### WSi2 (I4/mmm): lattice parameter b against share of Si replaced by Ge

For WSi2 (I4/mmm), the lattice parameter b is to be brought to 4.660 Å within 0.006 Å by choosing the share of Si replaced by Ge. Runs use PBEsol in GPAW 26.7.0. Runs are possible only at 0, 12.5, 62.5, 87.5 and 100 %.

The first run, at 62.5 %, gives 4.626 Å.

Too low. The direction is not yet known, so a second run is made at 12.5 %. It gives 4.555 Å.

Drawing a straight line through the last two results puts the target near 86 %. At 87.5 %, the nearest available, the value is 4.660 Å.

That is within the tolerance, so the search ends here.

For reference, the runs above in the order they were made.

| share replaced (%) | b (Å) |
|---|---|
| 62.5 | 4.626 |
| 12.5 | 4.555 |
| 87.5 | 4.660 |